For ThCoSn (P-62m), I want the share of Sn replaced by Pb that puts the volume per atom at 20.996 Å³, within 0.050 Å³. The runs use PBEsol in the unnamed plane-wave code. I could only run the calculations at 0, 33.3, 66.7 and 100 %.

I start at 0 %, which gives 20.367 Å³. The first run uses the setting at one end of the range and gives a value that is too low. Only settings on one side remain, so 66.7 % comes next. It gives 21.018 Å³. It meets the target of 20.996 Å³ within the tolerance, so I made no further runs. An interpolation between runs puts exactly 20.996 Å³ at about 64.4 %.